## La2MnSnO6 (C2/m): density against strain along [100] under uniaxial stress

Aim: find the strain along [100] under uniaxial stress at which La2MnSnO6 (C2/m) has a density of 6.576 g/cm³, within 0.006 g/cm³. Method: PET-OMat-S, run in UPET. No setting other than -2, -1, 0, +1 and +2 % can be run.

Starting at 0 %, the value comes out at 6.516 g/cm³. The value so far is too low. Since stretching a crystal usually lowers its density, the next setting is -1 %, on the side this points to. It gives 6.544 g/cm³.

The last two runs, joined by a straight line, point to about -2.1 %. The run is made at -2 %, the nearest setting, and gives 6.573 g/cm³. -2 % is the answer, with 6.573 g/cm³. In total the search used three runs.